Target: minimum direct gap of ZnSiN2 (R3m) equal to 0.68 eV ± 0.01 eV, varying the biaxial strain in the (0001) plane. Method: PBE, run in VASP 6.6.1. Only the settings -3, -2, -1 and 0 % can be computed.

The first run, at 0 %, gives 0.58 eV.

With -2 %, the next run gives 0.72 eV. This setting was chosen because the first run, made at the outermost available setting, gave a value below the target, which leaves settings on one side only.

From the last two runs a linear estimate gives about -1.4 %, so the next run is at -1 %, the nearest setting to it. It returns 0.66 eV.

None of the available settings gives a result within the tolerance of the target value. The results for -2 % and -1 %, which are neighbours, enclose 0.68 eV. The closer one belongs to -1 % and amounts to 0.66 eV. Linear interpolation places the target at about -1.3 %.